For CdCu2SnSe4 (I-42m), the mean nearest-neighbour distance should reach 2.442 Å, within 0.001 Å. The biaxial strain in the (001) plane needed is found with PBEsol in the unnamed plane-wave code. Calculations are available only at -2.4, -1.6, -0.8 and 0 %.

The first run, at 0 %, gives 2.448 Å. So far the result is too high, and stretching a crystal usually moves its atoms apart. The search therefore continues with -1.6 %, giving 2.438 Å. A straight line through the last two runs reaches the target at about -0.96 %. The nearest available setting, -0.8 %, gives 2.443 Å. That is close enough to 2.442 Å. The search needed three runs in all.